Using GPAW and r2SCAN, the ionisation energy of 12 single layers is calculated candidate by candidate until one reaches 4.88 eV within 0.09 eV. All geometries come from an earlier relaxation with rev-vdW-DF2.

Here are the candidates together with their band gap, taken from earlier calculations.

```
candidate  band gap (eV)
CrSBr               1.16
WO2                 1.54
WSe2                1.74
WMoTe4              1.20
Ge4Se3S             1.44
WS2                 2.02
HfS2                1.40
WMoTe2Se2           1.38
GeSnS2              1.15
Ge2TeSe             0.65
Pb2TeSe             1.14
BAs                 0.99
```

Among single layers, earlier results show that the ionisation energy is mostly higher where the band gap is larger. This rule guides the search. A first calculation on CrSBr returns 6.52 eV. Too high, then. Next is Ge2TeSe, whose band gap of 0.65 eV is smaller, and it yields 4.35 eV. Too low, then. Next is Pb2TeSe, whose band gap of 1.14 eV is larger, and it yields 4.50 eV. To bring the value up, the next candidate has a larger band gap: GeSnS2 (1.15 eV). It returns 4.93 eV. Here we have found the crystal in question, and no further run is needed.